### The pressure at which SiO2 (rutile) attains a given lattice parameter c

The question is at which pressure the lattice parameter c of SiO2 (rutile) reaches 2.6977 Å, within 0.0007 Å. Calculations with PBE in SIESTA 5.4.2 answer it. Calculations are available only at 0, 2.5, 5 and 7.5 GPa.

The first run, at 0 GPa, gives 2.7066 Å. Since pressure usually shortens the lattice parameters and the present value is too high, 2.5 GPa is the natural next setting. It yields 2.7022 Å. By a linear estimate from the last two runs, the target lies at about 5.1 GPa. The nearest setting, 5 GPa, yields 2.6977 Å. With this value inside the tolerance, no further runs are needed.